# Picking out one of the crystals that contain magnesium with a given minimum direct gap

Which of these 11 crystals that contain magnesium has a minimum direct gap of 0.861 eV, give or take 0.100 eV? We go through them one by one, computing the minimum direct gap with LDA in Quantum ESPRESSO. Before any of this, the structures had been relaxed with a different method, PBE.

To guide the choice, this is the mean atomic mass of every candidate, already known:

```
candidate,mean atomic mass (u)
Mg3Zn4CdO8 (Pm),36
Mg4NbInO8 (I-4),31
MgGeSn2N4 (C2),49
Mg2ZnS3 (P3m1),35
Mg2Zn3CdO6 (P3m1),38
MgSiO3 (R3c),20
MgAl2N2 (R-3m),21
MgBeO2 (P3m1),16
MgPb2TeO6 (Fm-3m),66
MgZn5O6 (P3m1),37
BaSrMgWO6 (F-43m),53
```

We lean on earlier results for crystals that contain magnesium here, which show that those with a higher mean atomic mass mostly have a smaller minimum direct gap.

The first calculation is for MgAl2N2, and the result is 1.778 eV. The result is too high, so a crystal with a higher mean atomic mass comes next: Mg4NbInO8, with a mean atomic mass of 31 u. It gives 2.546 eV. Contrary to the rule of thumb, Mg4NbInO8 ends up further from the target. Clearly more than the mean atomic mass matters, but the search continues. We're above the target, so we pick MgGeSn2N4, whose mean atomic mass of 49 u is higher. That gives 0.875 eV. This is the one we wanted, and the search ends after three runs.